# Finding the biaxial strain in the (110) plane that gives SrWO4 (I4_1/a) a chosen minimum direct gap

At which biaxial strain in the (110) plane does the minimum direct gap of SrWO4 (I4_1/a) reach 4.298 eV, within 0.008 eV? AM05 calculations in VASP answer this. The structures come from a prior relaxation with HSE06. The set of possible settings consists of -3.6, -2.4, -1.2 and 0 % and nothing in between.

The search begins at 0 %, which gives 4.451 eV. The run at the extreme setting returns a value above the target. This leaves settings on one side only, and the next candidate there is -1.2 %. It yields 4.409 eV. The linear estimate from the last two runs points to about -4.4 %. We run at -3.6 %, the closest available setting, and obtain 4.299 eV. That is close enough to the target 4.298 eV, and the search ends. It takes three runs in total.